We seek the biaxial strain in the (0001) plane for which the calculated mean nearest-neighbour distance of Ge (P6_3/mmc) equals 2.458 Å within 0.003 Å. All runs use PBE+rVV10L in VASP. Calculations are available only at the following settings: -3, -2, -1 and 0 %.

The search starts at 0 %. The result there is 2.491 Å. The current value is too high, and stretching a crystal usually moves its atoms apart. Accordingly, -1 % is chosen next. It gives 2.474 Å. A straight line through the last two runs reaches the target at about -1.9 %. The nearest available setting is -2 %, which gives 2.457 Å. This agrees with the target of 2.458 Å to within the tolerance, which ends the search after three runs.